Which of 11 crystals that contain calcium has a minimum direct gap of 3.617 eV, within 0.200 eV? The candidates are calculated one by one with PBE0@PBE in GPAW. Prior to these calculations, all structures were relaxed with PBEsol.

For all candidates, the mean atomic mass is available beforehand. The values are as follows.

| candidate | mean atomic mass (u) |
|---|---|
| CaF2 (fluorite) | 26 |
| Ca2PbF6 (P-3m1) | 45 |
| Rb2Ca2BrCl5 (Cmmm) | 51 |
| CaZnO2 (P-4m2) | 34 |
| Ca3AsF3 (Pm-3m) | 36 |
| Ca3AsCl3 (Pm-3m) | 43 |
| Ca3AsI3 (Pm-3m) | 82 |
| Ca2ZnF6 (Immm) | 29 |
| Ca3AsBr3 (Pm-3m) | 62 |
| CaSn2PbO6 (P4/mmm) | 58 |
| CaMgC2O6 (R-3) | 18 |

Within crystals that contain calcium, earlier results show a smaller minimum direct gap mostly accompanying a higher mean atomic mass, which guides the selection.

The first crystal calculated is Ca3AsF3, with the result 3.978 eV.

The result lies above the target. Moving to a higher mean atomic mass, the next candidate is Ca3AsCl3, at 43 u, and it gives 3.543 eV.

This crystal is the one looked for, and no further candidates need to be examined.